At what biaxial strain in the (001) plane does Cu2HgGeS4 (I-42m) reach a density of 5.66 g/cm³, within 0.01 g/cm³? To find out, I run calculations with PBEsol in VASP 6.6.1. Runs are possible only at the following settings: -2, -1, 0, +1 and +2 %.

The first run, at 0 %, gives 5.62 g/cm³. So far the result is too low. It is known that stretching a crystal usually lowers its density. That points to -2 % as the next setting, and it gives 5.70 g/cm³. Linearly, the last two runs point to about -1.0 %. The run at -1 %, as close as the settings allow, gives 5.66 g/cm³. That is close enough to the target of 5.66 g/cm³, and the search stops after three runs.